Picking a crystal by its effective hole mass: a look at crystals that contain zinc

The search is for one of 12 crystals that contain zinc with an effective hole mass of 0.16 mₑ, give or take 0.04 mₑ. Each candidate is calculated in turn with WC in GPAW 26.7.0. The crystal structures were relaxed beforehand with r2SCAN, a different method from the one used for these values.

We can start from earlier results, which give the following values of minimum direct gap for the candidates.

| candidate | minimum direct gap (eV) |
|---|---|
| ZnGe2O3 (C2/m) | 2.07 |
| MgSc4ZnO8 (F-43m) | 3.51 |
| ZnSn2O3 (C2/m) | 1.67 |
| Ta2ZnO6 (P4_2/mnm) | 2.80 |
| MgZn2SeS2 (P3m1) | 1.56 |
| Sr2ZnP2 (I4/mmm) | 0.91 |
| Ba2ZnB2O6 (R-3m) | 3.61 |
| Zn4Te3Se (P-4m2) | 0.96 |
| Zn2HgS3 (P3m1) | 0.34 |
| Zn3Te2Se (Imm2) | 0.96 |
| ZnPbTeSe (P3m1) | 0.95 |
| Sr2ZnAs2 (I4/mmm) | 0.62 |

The choice is guided by a pattern seen earlier in crystals that contain zinc. Those whose minimum direct gap is larger mostly have a larger effective hole mass.

1. Our first calculation, for MgZn2SeS2, gives 0.35 mₑ.
2. That is too high, so the next pick has a smaller minimum direct gap: Zn4Te3Se, at 0.96 eV. It gives 0.18 mₑ.

That settles it: this crystal is the one we were after.